This search covers 12 films that contain indium. The target surface energy is 0.66 J/m², within 0.02 J/m². Candidates are calculated one after the other with PET-OMAD-S in UPET 0.3.1.

The mean nearest-neighbour distance of every candidate is known from earlier calculations:

```
candidate           crystal structure    film  mean nearest-neighbour distance (Å)
In2PN(11-20)                     P3m1   5.8 Å                                 2.21
Al3In2As3P2(11-20)                R3m   6.1 Å                                 2.44
AgInTe2(11-20)                    R3m   9.2 Å                                 2.74
Al2InSb3(010)                    Imm2  20.2 Å                                 2.68
YScInN3(110)                     I4mm   9.4 Å                                 2.24
GaIn2Te2Se(11-20)                P3m1   4.2 Å                                 2.73
InAuSe2(11-20)                    R3m   8.6 Å                                 2.51
In2PBr(100)                    Pmn2_1   6.2 Å                                 2.69
Al3InBAs5(11-20)                  R3m   3.9 Å                                 2.31
AlGaInP3(11-20)                  P3m1   4.0 Å                                 2.33
Al2Ga2InP5(100)                 I-4m2   3.9 Å                                 2.31
Ga3InSbAs3(010)                    Cm  10.4 Å                                 2.49
```

For films that contain indium, earlier results link mean nearest-neighbour distance and surface energy. A larger mean nearest-neighbour distance mostly comes with a lower surface energy. The choice below follows this.

Start with Al3InBAs5(11-20). The run gives 0.49 J/m². This is too low. The next choice is In2PN(11-20), whose mean nearest-neighbour distance is smaller, at 2.21 Å. It gives 0.65 J/m². This crystal meets the target. The search is complete.